**On the choice of biaxial strain in the (10-10) plane that gives InN (wurtzite) a desired volume per atom**

For InN (wurtzite), the aim is to find the biaxial strain in the (10-10) plane at which the volume per atom comes to 15.37 Å³ within 0.02 Å³. Calculations with PBEsol, carried out in VASP 6.6.1, settle the matter. It should be kept in mind that the available settings are restricted to -0.75, 0, +0.75 and +1.5 %, and no calculation can be performed between or beyond them.

At 0 %, the starting point, the result is 15.50 Å³. It is known that stretching a crystal usually gives it more volume. With the current value too high, this fixes the side on which the search must continue, and the run with -0.75 % returned 15.37 Å³. At -0.75 % the value of 15.37 Å³ is close enough to 15.37 Å³, and the search is complete after two runs.